Selecting from crystals of space group Amm2 by effective electron mass

We search 12 crystals of space group Amm2 for an effective electron mass of 0.52 mₑ, within 0.03 mₑ, calculating one candidate at a time with PBE in the unnamed plane-wave code.

The following table gives the minimum direct gap of every candidate, as found in earlier calculations.

```
candidate      minimum direct gap (eV)
Cs5LiS6                           1.44
NaScZr2O6                         3.67
MgZnSn4O10                        1.43
Ga4AsP3                           1.10
KLuTi2O6                          2.90
MgZnSi4O10                        4.29
K5LiS6                            1.71
Na5LiS6                           1.61
Rb5LiS6                           1.52
Ba4ZrHfTi2O12                     2.42
Al4SbAsP2                         0.67
SrY4PbO8                          3.20
```

To decide which candidate to try, we rely on earlier results for crystals of space group Amm2, in which those with a larger minimum direct gap mostly also have a larger effective electron mass.

SrY4PbO8 is calculated first, and its effective electron mass is 0.83 mₑ.

The result is too high, so we pick Ba4ZrHfTi2O12, which has a smaller minimum direct gap of 2.42 eV. Its calculation gives 0.78 mₑ.

That is too high, so the next candidate should have a smaller minimum direct gap: K5LiS6, with 1.71 eV, which gives 0.56 mₑ.

The linear estimate from the last two results is a minimum direct gap of roughly 1.58 eV. Among those left, Na5LiS6, at 1.61 eV, is nearest, and its calculation gives 0.37 mₑ.

After four runs, the search stops without finding the crystal it was meant to find. The rule behind the search and the values obtained so far place the wanted minimum direct gap between 1.61 eV and 1.71 eV, but no remaining candidate has a minimum direct gap in that range. Of the crystals computed, K5LiS6 came closest, with 0.56 mₑ.